The task is to find, among 10 films that contain arsenic, one with an electron affinity of 4.52 eV ± 0.03 eV. The candidates are calculated one after another with PBE+D4 in VASP. The structures used here come from an earlier relaxation with PBEsol. Earlier calculations give the following values of band gap for the candidates.

| candidate | crystal structure | film | band gap (eV) |
|---|---|---|---|
| In3Sb2As(010) | Imm2 | 20.3 Å | 0.177 |
| In2AsN(110) | – | 9 Å, N at the surface | 0.164 |
| GaIn2SbAs2(11-20) | P3m1 | 6.5 Å | 0.346 |
| LiInAsCl(11-20) | R3m | 8.4 Å | 1.613 |
| AlBBiAs(11-20) | R3m | 3.9 Å | 1.069 |
| GaInAsP(11-20) | P3m1 | 6.1 Å | 0.796 |
| In2SbAs(110) | – | 9 Å, Sb at the surface | 0.643 |
| In2AsP(11-20) | R3m | 8.4 Å | 1.098 |
| GaAlAs2(11-20) | P3m1 | 6.0 Å | 0.839 |
| Ga3Sb2As(100) | I-4m2 | 8.4 Å | 0.445 |

For films that contain arsenic, earlier results suggest that a larger band gap usually comes with a smaller electron affinity, so the choice follows that trend.

For In2AsN(110), chosen first, the result is 4.62 eV. A candidate with a larger band gap should bring the value down. The next one is GaIn2SbAs2(11-20), whose band gap is 0.346 eV, and it gives 4.50 eV. The search ends here after two runs: this crystal meets the target.